The Young's modulus of crystals that contain tin and the search for a target value

Among 14 crystals that contain tin, we look for one whose Young's modulus comes to 43.5 GPa, with a tolerance of 7.0 GPa. We compute the Young's modulus candidate by candidate, using PBEsol in CP2K 2026.2.

Each candidate's volume per atom is known from earlier calculations. The values are as follows.

```
candidate,structure,volume per atom (Å³)
SrSnO3,cubic perovskite,13.93
Si2GeSnO8,Pmmm,9.55
SrPtSn3,I4mm,26.85
AuSn,Cmmm,21.87
AuPdSn8,C222,25.62
Al3Ni4Sn,Im-3m,12.89
PdSn2,fluorite,23.47
SnSO,P2_13,16.47
Ge4SnTe2S3,R3m,23.72
TiSnS4,Imma,21.62
LiCdPtSn,F-43m,17.74
SnPb3TeSe3,Cm,30.36
Ni2AgSn,Heusler,14.52
VCoSn,half-Heusler,16.11
```

For crystals that contain tin, earlier results link a larger volume per atom to a lower Young's modulus in most cases, and this guides the choice. For the first candidate, AuPdSn8, we obtain 56.0 GPa. This is above the target, so we pick a crystal with a larger volume per atom next: SrPtSn3, with a volume per atom of 26.85 Å³. It gives 45.6 GPa. The result falls within the tolerance, so this is the crystal the search is after.